The question is which of 11 crystals that contain cadmium has a mean nearest-neighbour distance of 1.24 Å. A tolerance of 0.01 Å is allowed. Each candidate is calculated one at a time with PET-OMAD-S+D3(BJ) in UPET.

The following table shows the mean atomic mass for each candidate. These values are known in advance.

```
candidate           mean atomic mass (u)
Cd4Hg2SeS5 (P3m1)                     91
ZnCdHgS3 (Imm2)                       79
Mg2CdCl6 (C2/m)                       42
MgZnCd2Te4 (P-42m)                   103
Mg2Cd2Te3Se (C2)                      92
Zn4CdTe2Se3 (R3m)                     87
ZnCdHg2S4 (Amm2)                      88
ZnCd2HgS4 (P3m1)                      77
ZnCdTe2 (P-4m2)                      108
Cd6SeS5 (P-4m2)                       76
CdH2O2 (P-3m1)                        29
```

Earlier results for crystals that contain cadmium show a pattern. Those with a higher mean atomic mass mostly have a larger mean nearest-neighbour distance. This guides the choice. We start with Cd4Hg2SeS5. The result is 2.51 Å. This is too high. So a crystal with a lower mean atomic mass comes next. That is CdH2O2, with a mean atomic mass of 29 u. It gives 1.24 Å. This matches the target of 1.24 Å. The crystal sought is found after two runs.